# Locating a crystal of a given density among crystals with the antifluorite structure

Using PET-MAD-S 1.6 in UPET 0.3.1, we calculate the density of 12 crystals with the antifluorite structure one by one until one reaches 7.45 g/cm³ within 0.30 g/cm³.

The known mean atomic mass of all candidates appears in the table below.

| candidate | mean atomic mass (u) |
|---|---|
| Na2S | 26.01 |
| Zn2Ge | 67.80 |
| In2Au | 142.20 |
| Mg2Sn | 55.77 |
| Rb2S | 67.67 |
| Rb2O | 62.31 |
| Al2Au | 83.64 |
| K2O | 31.40 |
| Li2Pb | 73.69 |
| Cs2Te | 131.14 |
| Ga2Au | 112.14 |
| Ag2Se | 98.24 |

The search draws on earlier results for crystals with the antifluorite structure, in which the density is mostly higher where the mean atomic mass is higher. For Rb2S, the first candidate, we obtain a density of 2.89 g/cm³. Since the value lies below the target, we choose a higher mean atomic mass and calculate Ga2Au (112.14 u), which gives 9.88 g/cm³. From a linear estimate, the target lies at a mean atomic mass of about 96.68 u. Among the candidates left, Ag2Se is closest with 98.24 u, giving 7.45 g/cm³. This crystal is the one the search looks for, so it ends here.